Screening selenium-doped crystals for a target change in volume per atom

This section follows a search through 9 selenium-doped crystals for a change in volume per atom of 3.35 %, with a tolerance of 0.20 %, where each candidate was calculated in turn with BEEF-vdW in VASP 6.6.1. For each candidate, the distance to the site's neighbours is already known from previous calculations and is shown below.

```
candidate  crystal structure                      defect  mean distance to neighbours (Å)
ZnO                 wurtzite  Se-doped, cell of 36 atoms                           2.2929
GaIn4SbP4                R3m  Se-doped, cell of 30 atoms                           2.7458
MgAl2O4                 Cmcm  Se-doped, cell of 70 atoms                           2.2872
PdTe               NiAs type  Se-doped, cell of 32 atoms                           2.8007
MgO                rock salt  Se-doped, cell of 54 atoms                           2.3209
Si3N4                 P6_3/m  Se-doped, cell of 28 atoms                           1.9821
Zr3Te2                I4/mmm  Se-doped, cell of 25 atoms                           2.7982
Hf3Te2                I4/mmm  Se-doped, cell of 25 atoms                           2.7880
Ba3SiO5               I4/mcm  Se-doped, cell of 36 atoms                           2.2534
```

Since earlier results for selenium-doped crystals mostly pair a larger distance to the site's neighbours with a smaller change in volume per atom, candidates were chosen with this in mind. Starting with Se-doped ZnO, the calculation yields 2.54 %. The value is too low, which points to a crystal with a smaller distance to the site's neighbours, and Se-doped Ba3SiO5, whose distance to the site's neighbours is 2.2534 Å, yields 6.07 %. To bring the value down, the search moves to a larger distance to the site's neighbours and takes Se-doped MgAl2O4 (2.2872 Å), which gives 3.39 %. After three runs, Se-doped MgAl2O4 is found to meet the target of 3.35 %, with 3.39 %.